### Which of the crystals of space group Cc has the wanted lattice parameter c

The target is a lattice parameter c of 7.7630 Å, within 0.0500 Å. There are 8 crystals of space group Cc to choose from. Candidates are calculated one by one, using r2SCAN+D3(BJ) in the unnamed code. For each candidate, the mean atomic mass is known in advance. It is shown below.

```
candidate  mean atomic mass (u)
AgHgAsTe3                 127.7
AgHgAsO3                   71.9
InCuSeS                    72.3
AlGaInN3                   42.3
ZnSnAsP                    72.5
AgHgAsS3                   79.9
GaIn2AsP2                  72.7
GaCdCuS3                   57.0
```

Earlier results cover crystals of space group Cc. In them, the lattice parameter c is mostly larger where the mean atomic mass is higher. This helps decide which candidate to try. The first candidate is ZnSnAsP. Its lattice parameter c comes out at 7.0217 Å. The value is too low. The next crystal, AgHgAsS3, has a higher mean atomic mass: 79.9 u. It gives 7.7478 Å. This is the crystal we were looking for.